Which of 10 crystals of space group I4/mmm that contain oxygen has a formation energy of -2.88 eV/atom, within 0.09 eV/atom? The formation energy is calculated for one candidate at a time with LDA in GPAW.

The table below lists the mean atomic masses of the candidates, which are already known.

| candidate | mean atomic mass (u) |
|---|---|
| Na2Ta2S5O | 58.4 |
| Bi2TeO2 | 115.5 |
| Ba2ZrO4 | 61.4 |
| Ba2SrCaSn4O12 | 53.5 |
| Cr2WMoPb4O12 | 70.2 |
| Ta2O5 | 63.1 |
| Bi2SeO2 | 105.8 |
| Ba2CaZr4PbO12 | 53.9 |
| TiO2 | 26.6 |
| Ca2ZrO4 | 33.6 |

Earlier work on crystals of space group I4/mmm that contain oxygen shows a common tendency. Those with the higher mean atomic mass mostly also have the higher formation energy. The next candidate is chosen with this in mind.

1. A first calculation for Ba2ZrO4 gives a formation energy of -3.45 eV/atom.
2. The value lies below the target. A higher mean atomic mass is called for, and Cr2WMoPb4O12, at 70.2 u, gives -1.94 eV/atom.
3. Through the two latest results we draw a straight line, which meets the target near a mean atomic mass of 64.7 u. We take Ta2O5, with 63.1 u, and obtain -2.99 eV/atom.

After three runs, the search has not found the wanted crystal. The results and the guiding rule place its mean atomic mass between 63.1 u and 70.2 u, with -2.88 eV/atom as the aim. No untried candidate falls in this interval. The nearest value came from Ta2O5, with -2.99 eV/atom.